### Searching crystals that contain yttrium for a target effective hole mass

Here the question is which of 11 crystals that contain yttrium gives an effective hole mass of 0.333 mₑ. A deviation of 0.050 mₑ is allowed. The effective hole mass is calculated candidate by candidate, using r2SCAN in VASP 6.6.1. A separate method was used for the structures. They were relaxed with PBEsol first.

The minimum direct gap of every candidate is known from earlier calculations. Here they are.

| candidate | minimum direct gap (eV) |
|---|---|
| YTaO4 (P2_1) | 3.8 |
| YAlO3 (cubic perovskite) | 4.0 |
| Cs2YAgCl6 (Fm-3m) | 4.6 |
| Y3ScO6 (P3m1) | 4.7 |
| YScInN3 (I4mm) | 1.1 |
| Y2HfTiO7 (Cm) | 4.8 |
| YScAl2O6 (P2_1/c) | 4.0 |
| YScIn2N4 (R-3m) | 1.8 |
| YInN2 (R-3m) | 1.7 |
| Y2Sc3N5 (I4/mmm) | 0.5 |
| LaLu2YO6 (P4/mmm) | 2.5 |

Earlier results cover crystals that contain yttrium. In them, the effective hole mass is mostly larger where the minimum direct gap is larger. This helps decide which candidate to try. YInN2 is calculated first. The result is 0.446 mₑ. That is too high. So the next crystal should have a smaller minimum direct gap. The choice is YScInN3, with a minimum direct gap of 1.1 eV. It gives 0.407 mₑ. Too high. The next candidate needs a smaller minimum direct gap. That is Y2Sc3N5, at 0.5 eV. Its result is 0.361 mₑ. The value lies within the tolerance. The crystal we wanted has been found.